This section determines the biaxial strain in the (001) plane at which InP (zinc blende) has a strain normal to the plane of 1.6 %, within 0.2 %, using Vashishta in LAMMPS. Only the following settings are available for the runs: -2, -1, +1 and +2 %.

At +1 %, the first run gives -1.1 %. It is known that a crystal that is stretched in a plane usually gets thinner across it. As the current value is too low, the next setting is -1 %, and it gives 1.1 %.

The last step went the right way but not far enough, so the next run is at -2 %, further on. It gives 2.3 %. Here no available setting meets the tolerance. The target of 1.6 % falls between the results for the adjacent settings -2 % and -1 %. The closest result is 1.1 %, from -1 %. On a straight line between the two, the target would lie at about -1.4 %.